Finding a target estimated Vickers hardness among crystals that contain antimony

The task: find, among 8 crystals that contain antimony, one with an estimated Vickers hardness of 4.63 GPa, to within 0.10 GPa. Each candidate is calculated separately with PBEsol in VASP 6.6.1. Here is the formation energy for each candidate, taken from earlier calculations.

```
candidate,structure,formation energy (eV/atom)
In2BSb2As,I-4m2,0.2172
Al4Sb3As,P-43m,-0.1684
Ga3SbAs2,I-4m2,-0.2144
Ga4SbAs2P,I-42m,-0.2706
In2SbAs,R3m,-0.1132
Ga4SbAs2P,Pm,-0.2441
Al4Sb3P,P-43m,-0.1808
InSb,wurtzite,-0.0661
```

Earlier results for crystals that contain antimony give a useful rule. A higher formation energy mostly comes with a lower estimated Vickers hardness. So the formation energy guides the choice.

We calculate Ga3SbAs2 first. It gives 5.53 GPa.

Since the result is too high, we choose a crystal with a higher formation energy. This is InSb, at -0.0661 eV/atom. Its result is 3.05 GPa.

From a straight line through the two most recent points, a formation energy of about -0.1606 eV/atom is expected to meet the target. Among those left, Al4Sb3As (-0.1684 eV/atom) is nearest, and its result is 4.66 GPa.

The result is within the tolerance of the target. We have found the crystal.